**Screening crystals of space group R3 that contain oxygen by band gap**

We calculate the band gap of 13 crystals of space group R3 that contain oxygen with PBEsol in the unnamed code, one candidate at a time, until one comes within 0.20 eV of 3.79 eV. Earlier calculations give the formation energy of all candidates, collected in the following table.

```
candidate,formation energy (eV/atom)
MgZnGeSnO6,-1.898
Ti2FeRuO6,-2.176
Mg2HfTiO6,-3.111
LaLuSc2O6,-3.571
YIn3O6,-2.105
Mg2SiSnO6,-2.460
TiIn3O6,-1.923
ScAl2GaO6,-2.888
TiCr3O6,-2.240
Li4TaV2BiO12,-2.144
Cr2FeCoO6,-1.522
AlGa2InO6,-2.111
SrCaTi2O6,-3.174
```

Earlier results for crystals of space group R3 that contain oxygen show that those with a higher formation energy mostly have a smaller band gap. This guides which candidate to try next.

Our first calculation is for TiIn3O6, with a result of 0.00 eV.

That is too low, so we move to a crystal with a lower formation energy: SrCaTi2O6, at -3.174 eV/atom. It gives 3.65 eV.

This is the crystal we were looking for, and the search ends here.